### Screening crystals of three elements for a target band gap

Target: a band gap of 4.3 eV, within 0.2 eV, among 15 crystals of three elements. Candidates are calculated one at a time with HSE06 in VASP 6.6.1. All crystal structures come from a prior relaxation with PBEsol. Candidates, with mean atomic mass as already known:

\begin{tabular}{lr}
\hline
candidate & mean atomic mass (u) \\
\hline
Al6Sb5As (Pm) & 70.5 \\
BaIF (P4/nmm) & 94.4 \\
Li2ZrO3 (C2/c) & 25.5 \\
MgSnO2 (P3m1) & 43.8 \\
ZnGeO3 (R-3) & 37.2 \\
LaScO3 (R32) & 46.4 \\
Ga3SbP2 (P3m1) & 65.5 \\
Al5SbAs4 (I-4m2) & 55.6 \\
In2PN (P3m1) & 68.7 \\
Mg3Te2S (P-3m1) & 60.0 \\
LiIO3 (P6\_3) & 36.4 \\
LuNbO4 (P2\_1) & 55.3 \\
BaCaF4 (R-3m) & 42.2 \\
HfRuN2 (P4/mmm) & 76.9 \\
Si3SnC4 (P3m1) & 31.4 \\
\hline
\end{tabular}

Earlier results for crystals of three elements show that those with a higher mean atomic mass mostly have a smaller band gap. This guides the choice of candidates. Candidate 1, HfRuN2: band gap 0.0 eV. Below target. LaScO3, whose mean atomic mass is lower at 46.4 u, gives 5.4 eV. From a straight line through the last two points, the target corresponds to a mean atomic mass of about 52.6 u. LuNbO4, at 55.3 u, comes nearest among those left and yields 4.2 eV. With a target of 4.3 eV, this crystal meets the criterion, and no further crystals are needed.